**Crystals that contain hafnium screened by density**

Which of 12 crystals that contain hafnium had a density of 9.85 g/cm³, to within 0.20 g/cm³, was determined by calculating one candidate at a time with PBEsol in VASP 6.6.1. The mean atomic mass was already known for every candidate, as listed below.

| candidate | mean atomic mass (u) |
|---|---|
| HfTi2NbO8 (C2/m) | 41 |
| MgHfAl2O6 (Imm2) | 35 |
| KLaHf2Se6 (P4/mmm) | 101 |
| Hf2SeN2 (P-3m1) | 93 |
| Hf2S (P6_3/mmc) | 130 |
| ZrHfTiN3 (I4mm) | 60 |
| HfTiNbVSi8 (Amm2) | 50 |
| Zr2HfTiO8 (Immm) | 45 |
| Na2HfVO4 (P4/mmm) | 42 |
| CaSc2HfO6 (P4/mmm) | 40 |
| Hf2VMoO8 (Cmm2) | 53 |
| HfNbSi2 (Pmmm) | 82 |

Among crystals that contain hafnium, a higher mean atomic mass had mostly gone with a higher density in earlier results, and the candidates were chosen accordingly.

Calculation began with CaSc2HfO6, whose density came out at 5.50 g/cm³. Since the value was below the target, the search moved to a higher mean atomic mass with Hf2SeN2, at 93 u, which gave 10.55 g/cm³. A linear estimate from the last two results placed the target near a mean atomic mass of 86 u. The closest remaining candidate was HfNbSi2, at 82 u, which gave 8.41 g/cm³. After three runs, the search was closed with no crystal found. The guiding rule and the earlier results placed the mean atomic mass of the wanted crystal between 82 u and 93 u. No candidate left to try lay in this interval. The nearest value obtained was 10.55 g/cm³, for Hf2SeN2.